Reaching a chosen volume per atom in InP (zinc blende) by adjusting share of P replaced by Sb

Our aim is to tune the share of P replaced by Sb until the volume per atom of InP (zinc blende) equals 25.05 Å³ within 0.40 Å³, with every step computed using PBEsol in GPAW 26.7.0. Runs can be made at 0, 25, 50, 75 and 100 %, but not at values in between or beyond these.

At 50 %, the initial run gives a value of 29.53 Å³. So far the value is above the target. To learn which way to go, we make a second run at 100 %, and it returns 34.27 Å³. The linear estimate based on the two most recent runs is about 3 %. Since 0 % is the nearest setting available, we calculate there and find 25.28 Å³. The result is close enough to the target value of 25.05 Å³ to fall within the tolerance, and the search is complete after three runs.